Here we have 14 films with (11-20) faces, and we want the one whose electron affinity is 2.072 eV, give or take 0.100 eV. The electron affinity of each candidate gets calculated with PBE0@PBE in GPAW 26.7.0, one after the other. One thing to keep in mind is that the structures were relaxed beforehand with a different method, PBE.

So we start from what earlier calculations give for the band gap of each candidate:

| candidate | crystal structure | film | band gap (eV) |
|---|---|---|---|
| Li2NbBiO6(11-20) | R-3 | 7.9 Å | 3.1 |
| MgZnTe2(11-20) | P3m1 | 6.7 Å | 3.7 |
| NaYF4(11-20) | R-3m | 7.9 Å | 9.0 |
| NaBiF4(11-20) | R-3m | 4.1 Å | 6.7 |
| SiSnC2(11-20) | P3m1 | 6.7 Å | 2.1 |
| CsMgCl3(11-20) | – | 7 Å, Cl at the surface | 6.7 |
| Cd2TeSe(11-20) | P3m1 | 6.8 Å | 3.0 |
| MgSiN2(11-20) | P3m1 | 7.8 Å | 3.7 |
| Al3As2P(11-20) | P3m1 | 4.0 Å | 3.5 |
| AlGaIn2N4(11-20) | P3m1 | 5.1 Å | 2.3 |
| NaYS2(11-20) | R-3m | 6.0 Å | 3.6 |
| CsGeBr3(11-20) | R3m | 4.0 Å | 4.5 |
| Al2SbP(11-20) | R3m | 12.4 Å | 1.8 |
| ZnCdSe2(11-20) | P3m1 | 8.4 Å | 3.2 |

So for films with (11-20) faces, earlier results say the band gap and the electron affinity mostly move in opposite directions. A larger band gap tends to mean a smaller electron affinity, and we pick on that basis.

We start with SiSnC2(11-20), whose electron affinity comes out as 3.716 eV. The result exceeds the target, and the search turns to a larger band gap. The choice is CsGeBr3(11-20), at 4.5 eV, which yields 2.138 eV. So the search is over, since this crystal is the one being looked for.